Target: an ionisation energy of 4.406 eV, within 0.200 eV, from a pool of 13 films with (110) faces. Each run covers one candidate, using PBE0@PBE in GPAW. Geometries were relaxed with r2SCAN before the runs reported here.

Known values of the band gap, taken from earlier calculations, are given for all candidates in the table.

```
candidate	crystal structure	film	band gap (eV)
HfSiO4(110)	I4_1/amd	4.6 Å	6.55
Rb2Se(110)	antifluorite	11.5 Å	3.09
Cs2PtF6(110)	Fm-3m	12.7 Å	5.38
SiGeO4(110)	C222_1	15.0 Å	7.03
Na3BrCl2(110)	I4/mmm	8.6 Å	6.66
SrSe(110)	rock salt	13.2 Å	3.47
Li3ICl2(110)	I4/mmm	8.2 Å	6.58
LaSO(110)	Cmce	5.4 Å	4.07
GaN(110)	zinc blende	11.1 Å	3.46
SiC(110)	zinc blende	6.2 Å, H-capped	4.10
Cs3AlF6(110)	Fm-3m	9.8 Å	7.58
AlN(110)	zinc blende	12.4 Å	4.75
ZnS(110)	zinc blende	5.7 Å	4.28
```

The choice is guided by earlier results for films with (110) faces: where the band gap is larger, the ionisation energy is mostly higher as well. For SrSe(110), the first candidate, the result is 5.154 eV. With the result too high, we turn to Rb2Se(110), which has a smaller band gap (3.09 eV). Result: 4.387 eV. Target met: Rb2Se(110) yields 4.387 eV, using two runs in total.